We want to know at which biaxial strain in the (001) plane the Fermi velocity of LaSe (rock salt) comes to 6.726 ×10⁵ m/s, allowing 0.010 ×10⁵ m/s either way. PBE calculations in Quantum ESPRESSO will tell us. Keep in mind that runs exist for 0, +0.5, +1 and +1.5 % only.

We start at 0 % and get 6.754 ×10⁵ m/s. Our first run sat at the end of the range of settings, and its value came out too high. Only settings on one side remain, so we try +1 % next, which gives 6.608 ×10⁵ m/s. We know the target lies between the results at 0 % and +1 %. So we calculate at +0.5 %, between these two, and obtain 6.680 ×10⁵ m/s. The target of 6.726 ×10⁵ m/s sits between the results for 0 % and +0.5 %, but no setting lies between these two, and neither result is within the tolerance. The closest is 0 %, with 6.754 ×10⁵ m/s. A straight line through both results hits the target at about +0.19 %.